**Fe3Ni5Pt4 (Pmmm): search over strain along [001] under uniaxial stress for a target volume per atom**

Aim of this series: the strain along [001] under uniaxial stress giving Fe3Ni5Pt4 (Pmmm) a volume per atom of 12.431 Å³ within 0.006 Å³, found from runs with PBEsol in VASP 6.6.1. Runs were possible only at -1.2, 0, +1.2 and +2.4 %.

Started at +1.2 %. Result: 12.388 Å³.

The value so far was too low. Since stretching a crystal usually gives it more volume, the next run used +2.4 %, on the side this pointed to, and gave 12.434 Å³.

The search ended here, since the result was inside the tolerance. Total: two runs.

Interpolating between runs, exactly 12.431 Å³ would have been reached at about +2.32 %.